**Density of MoSiGe (I4mm) as a function of biaxial strain in the (001) plane**

The biaxial strain in the (001) plane is varied until the calculated density of MoSiGe (I4mm) comes within 0.010 g/cm³ of 7.657 g/cm³. All runs use PBEsol in VASP. No settings other than -0.75, 0, +0.75 and +1.5 % are accessible to calculation.

At 0 %, the first run yields 7.742 g/cm³.

At this stage the result was too high. It is known that stretching a crystal usually lowers its density. Accordingly, the search moved to +1.5 %, where the calculated value was 7.561 g/cm³.

Drawing a straight line through the two latest results gives about +0.70 % for the target. The run is made at +0.75 %, the nearest available setting, and yields 7.652 g/cm³.

As this is within the tolerance of the target value, no further runs were made. The search required three runs.

The table below lists each run in the sequence in which it was performed.

| strain (%) | density (g/cm³) |
|---|---|
| 0 | 7.742 |
| 1.5 | 7.561 |
| 0.75 | 7.652 |